For MgSnO2 (Imma), the biaxial strain in the (001) plane is varied until the density reaches 4.43 g/cm³ within 0.01 g/cm³. Each run is a vdW-DF-C09 calculation in SIESTA 5.4.2. The data set covers 0, +1, +2 and +3 % and no intermediate settings.

The search opens with a run at +2 %, which gives 4.35 g/cm³.

So far the result is too low, and stretching a crystal usually lowers its density. This points to 0 % as the next setting. It gives 4.43 g/cm³. With the target of 4.43 g/cm³ met within the tolerance, the search ends.